To find the thickness of a film with (11-20) faces that gives AlBN2 (P3m1) an electron affinity of 3.1 eV (within 0.1 eV), I ran a series of PBE calculations in CP2K. Of all the settings one might want, only 4.3, 5.7, 7.1 and 8.6 Å can actually be computed.

The first run, at 5.7 Å, gives 2.7 eV. Since the result is too low and a single run cannot tell the direction, I checked 4.3 Å as well. The result there is 3.1 eV. This result is close enough to 3.1 eV, and the search ends after two runs.